This section searches 9 crystals of space group Cm for a band gap of 4.3 eV, with a tolerance of 0.2 eV. We compute the band gap of one candidate after another with PBE in Quantum ESPRESSO. The table below lists the mean nearest-neighbour distance for every candidate, taken from earlier calculations.

<table>
<tr><th>candidate</th><th>mean nearest-neighbour distance (Å)</th></tr>
<tr><td>Y2HfTiO7</td><td>1.956</td></tr>
<tr><td>Sc2TiSiO7</td><td>1.788</td></tr>
<tr><td>V5P4Br4</td><td>2.396</td></tr>
<tr><td>ZrTiPb2O6</td><td>2.024</td></tr>
<tr><td>Ga5InSb3As2P</td><td>2.543</td></tr>
<tr><td>TaNb5W6</td><td>2.762</td></tr>
<tr><td>MnZnCd2S4</td><td>2.423</td></tr>
<tr><td>Al4Sb3P</td><td>2.542</td></tr>
<tr><td>MgZn3CdO5</td><td>2.014</td></tr>
</table>

The choice of the next candidate follows a trend seen in earlier results for crystals of space group Cm: a larger mean nearest-neighbour distance mostly comes with a smaller band gap.

The first candidate is TaNb5W6, and its band gap comes out as 0.0 eV.

This result is too low, so we turn to a crystal with a smaller mean nearest-neighbour distance: Y2HfTiO7, whose mean nearest-neighbour distance is 1.956 Å. It gives 4.3 eV.

The result meets the target of 4.3 eV, so this crystal is the one sought.